## Adjustment of share of Br replaced by S to reach a specified gap between filled and empty levels for TiBr4 (C2/c)

This search addresses the share of Br replaced by S at which TiBr4 (C2/c) attains a gap between filled and empty levels of 0.34 eV (tolerance 0.06 eV), using GPAW 26.7.0 at the LDA level. Structural relaxation was performed separately, using PBE+D3(BJ), before the properties were computed. Calculations were restricted to 0, 4.17, 6.25 and 12.5 %.

An initial run at 12.5 % yields 0.00 eV. The value from the first run at an extreme setting was found to be too low, which left settings on one side only. 4.17 % was taken next and gave 0.31 eV. The result falls within the tolerance, and the search was terminated at this point.